**Searching crystals of space group Pmm2 for a chosen maximum zone-centre phonon frequency without LO shift**

The question here is which of 11 crystals of space group Pmm2 has a maximum zone-centre phonon frequency without LO shift of 615 cm⁻¹, within 20 cm⁻¹. The maximum zone-centre phonon frequency without LO shift is calculated one candidate at a time with PBEsol in the unnamed plane-wave code. From previous calculations, the bulk modulus is known for all of the candidates. These values are collected in the table.

```
candidate,bulk modulus (GPa)
TiTaCN,275.49
BaZr2SnO6,134.19
MgZn5Te6,47.48
Si5Sn3,67.42
VWC2,345.75
ZnCuAgPt,162.34
Ta2WMoN4,375.32
TaWCN,383.08
Ge2SnPb,45.67
Ta2SiGe,187.45
GaIn5SbP5,63.22
```

Earlier results for crystals of space group Pmm2 show that those with a higher bulk modulus mostly also have a higher maximum zone-centre phonon frequency without LO shift. This was used to guide the choice of candidates.

The first calculation is for ZnCuAgPt and gives 203 cm⁻¹.

This is too low, so the next candidate has a higher bulk modulus: TaWCN, with 383.08 GPa. It gives 686 cm⁻¹.

A straight line through the two latest results points to a bulk modulus near 350.63 GPa. The remaining candidate closest to this is VWC2 (345.75 GPa). The calculation yields 651 cm⁻¹.

The last two results give a straight line. The target lies at a bulk modulus of about 307.35 GPa. Of the candidates left, TiTaCN is closest (275.49 GPa). It gives 618 cm⁻¹.

This is within the tolerance of the target, so this crystal is the one that was looked for.